Calculations with PET-OMat-S in UPET were used to find at which biaxial strain in its plane the mean nearest-neighbour distance of Ga2In2Se3S (single layer) came to 2.560 Å, within 0.003 Å. Runs were possible only at 0, +1.2, +2.4 and +4.8 %.

The starting point was +2.4 %, where the value came out as 2.575 Å. The last value was too high. The next setting, 0 %, was taken from the side indicated by the fact that stretching a crystal usually moves its atoms apart, and the run gave 2.548 Å. A straight line through the last two runs reached the target at about +1.1 %. The nearest available setting was +1.2 %, which gave 2.561 Å. That value was close enough to 2.560 Å, and the search stopped there, having taken three runs.

The following table records every run described above, in order of execution.

```
strain (%),mean nearest-neighbour distance (Å)
2.4,2.575
0,2.548
1.2,2.561
```